## The strain along [100] under uniaxial stress required for a target transverse strain of ZrO2 (Pca2_1)

At which strain along [100] under uniaxial stress does the transverse strain of ZrO2 (Pca2_1) reach 0.8 %, within 0.1 %? LDA calculations in VASP answer this. Calculations are available only at the following settings: -2.4, -1.2, +1.2 and +2.4 %.

Starting at −1.2 %, the value comes out as 0.4 %.

The value so far is too low. Since a crystal that is stretched in one direction usually shrinks across it, the next run uses −2.4 %, which gives 0.7 %.

The result meets the target of 0.8 % within the tolerance, so no further run is needed. The search took two runs.